Question: which of 13 crystals that contain copper has a minimum direct gap of 3.9 eV, within 0.1 eV? Method: HSE06 in VASP, one candidate per run. Earlier calculations provide these values of the mean nearest-neighbour distance:

```
candidate            mean nearest-neighbour distance (Å)
InCuSe2 (I-42d)                                   2.4923
ScCuS2 (R-3m)                                     2.2530
ScCuSe2 (R-3m)                                    2.3760
MgCuAgSiS4 (I-4)                                  2.2528
Al3CuAs2Se2 (P-4m2)                               2.4366
Cu3P (ReO3 type)                                  2.1996
Y2CuAgO4 (P-6m2)                                  2.0260
ZnCu2SiTe4 (I-42m)                                2.5663
CuCSN (P6_3mc)                                    1.4757
Sr2CuAuO4 (C2/m)                                  2.0876
CdCu2GeSe4 (I-4)                                  2.4380
Cu2ZnSnSe4 (I-4)                                  2.4590
AlGaCu2Te4 (Pc)                                   2.6064
```

The choice is guided by earlier results for crystals that contain copper. In these, a larger mean nearest-neighbour distance mostly comes with a smaller minimum direct gap.

First candidate: AlGaCu2Te4, with a minimum direct gap of 1.5 eV. Too low. Sr2CuAuO4 is chosen next for its smaller mean nearest-neighbour distance of 2.0876 Å. The result is 2.9 eV. The value falls short. Moving to a smaller mean nearest-neighbour distance, the next candidate is Y2CuAgO4 (2.0260 Å). It gives 3.9 eV. This crystal is the match. The search took three runs.